### Which of the films with (110) faces has the wanted ionisation energy

I wanted one of 13 films with (110) faces with an ionisation energy of 4.36 eV, within 0.10 eV. The candidates were calculated one by one with PW91 in SIESTA 5.4.2. The structures themselves come from an earlier relaxation with PBE, not with the method used here. These are the band gap values from earlier calculations, one per candidate:

```
candidate      crystal structure                     film  band gap (eV)
Ga3SbP2(110)                   –  12 Å, Sb at the surface           0.30
Lu2Si2O7(110)               C2/m                   10.6 Å           4.19
GaP(110)                       –   12 Å, P at the surface           1.20
Ge(110)                     Ia-3          5.0 Å, H-capped           1.39
SiGe(110)            zinc blende          4.0 Å, H-capped           2.26
CsKTe3(110)               Cmc2_1                    6.9 Å           1.09
Ga3AsP2(110)                   –  12 Å, As at the surface           1.12
NbBO4(110)              I4_1/amd                    4.4 Å           2.37
InBi(110)            zinc blende                    4.8 Å           0.84
Rb2KCrF6(110)              Fm-3m                   12.7 Å           2.02
InAs(110)            zinc blende                   15.3 Å           0.46
GaSb(110)            zinc blende                   11.0 Å           0.50
AlP(110)             zinc blende                   11.7 Å           1.27
```

Looking at earlier results for films with (110) faces, those with a larger band gap tend to have a higher ionisation energy. I used that to pick candidates. The first candidate is SiGe(110), and its ionisation energy comes out at 5.05 eV. Since the result is above the target, I picked a crystal with a smaller band gap, AlP(110) with 1.27 eV, and got 5.61 eV. AlP(110) went in the opposite direction to what the band gap suggested, so the band gap is only a rough guide. Since the result is above the target, I picked a crystal with a smaller band gap, Ga3SbP2(110) with 0.30 eV, and got 4.00 eV. A straight line through the last two results puts the target at a band gap of about 0.52 eV. Of the candidates left, GaSb(110) is closest (0.50 eV), and it gives 4.42 eV. It's within the tolerance, so this is the one. Total: four runs.